The question addressed here is at which strain along [010] under uniaxial stress the density of Li2MnO3 (C2/m) comes to 4.163 g/cm³ within 0.004 g/cm³. Calculations with LDA in VASP 6.6.1 provide the answer. Runs can be carried out at -1.6, -0.8, 0, +0.8 and +1.6 %, and at no other setting.

The search begins at 0 %, where the result is 4.154 g/cm³. The value obtained so far is too low. Since stretching a crystal usually lowers its density, the next run uses -0.8 %, which gives 4.174 g/cm³. Between the neighbouring settings -0.8 % and 0 % the result passes the target of 4.163 g/cm³, yet neither value is within the tolerance. The best available approximation is 0 %, which gives 4.154 g/cm³. Linear interpolation places the target at roughly -0.36 %.